A search among crystals that contain chlorine for a chosen formation energy

The search covered 11 crystals that contain chlorine, and the aim was a formation energy of 0.4681 eV/atom, within 0.0600 eV/atom. The formation energy was obtained for each candidate in turn with PET-OMAD-S in UPET.

The table below lists the mean nearest-neighbour distance of the candidates, taken from earlier calculations.

| candidate | mean nearest-neighbour distance (Å) |
|---|---|
| Cd2SbCl (R3m) | 2.74 |
| Au4BN2Cl (P4/mmm) | 1.99 |
| Ca5Br8Cl2 (P4/n) | 2.89 |
| Cs2PtCl4 (P4/mmm) | 2.64 |
| Na2HCl (P4/mbm) | 2.49 |
| Zn2Hg2P2BrCl (P3m1) | 2.43 |
| NaLiCl2 (Amm2) | 2.49 |
| Cu2AuCl3 (P3m1) | 2.25 |
| K2PtCl4 (P4/mmm) | 2.56 |
| Li4ICl3 (Pm-3m) | 2.67 |
| Rb2PtCl4 (P4/mmm) | 2.59 |

The selection was guided by earlier results for crystals that contain chlorine, in which the formation energy was mostly lower where the mean nearest-neighbour distance was larger.

The first candidate was Zn2Hg2P2BrCl, whose formation energy came out at -0.2999 eV/atom. Since the result was too low, the search moved to Cu2AuCl3, a crystal with a smaller mean nearest-neighbour distance of 2.25 Å. Its value was -0.2104 eV/atom. The result fell short of the target, and a candidate with a smaller mean nearest-neighbour distance was chosen, Au4BN2Cl at 1.99 Å. This gave 0.4954 eV/atom. The crystal examined last was accordingly the one being looked for.